## Reaching a target maximum zone-centre vibration frequency in Na4SiGeO6 (Cm) by varying the share of O replaced by S

Goal: a maximum zone-centre vibration frequency of 540 cm⁻¹ for Na4SiGeO6 (Cm), within 20 cm⁻¹, by choosing the share of O replaced by S. Method: SevenNet-l3i5, run in SevenNet. Runs are available only at 16.7, 66.7, 83.3 and 100 %.

At 66.7 %, the first run yields 753 cm⁻¹. This value is too high. One run does not show which way to go. So a second run is made at 83.3 %, and it gives 718 cm⁻¹.

The direction was correct. The step was too short. At 100 %, further along, the value is 532 cm⁻¹. This falls within the tolerance. No further runs are needed. An interpolation between runs places exactly 540 cm⁻¹ at about 99.3 %.